To determine at which biaxial strain in the (110) plane the mean nearest-neighbour distance of MnGa4 (Im-3m) comes to 2.4353 Å (within 0.0009 Å), we performed a series of SevenNet-0 calculations with SevenNet. Runs can be carried out only at -1, 0, +1 and +2 %, with no intermediate settings.

The search starts at -1 % with a result of 2.4164 Å. So far the value is too low. It is known that stretching a crystal usually moves its atoms apart, and the search therefore continues with +1 %, for which we obtain 2.4303 Å. The linear estimate based on the last two runs is about +1.7 %, and the closest setting that can be used, +2 %, gives 2.4349 Å. The value is within the tolerance, which ends the search.

Each of the runs mentioned above appears in the table below, which preserves the order of execution.

| strain (%) | mean nearest-neighbour distance (Å) |
|---|---|
| -1 | 2.4164 |
| 1 | 2.4303 |
| 2 | 2.4349 |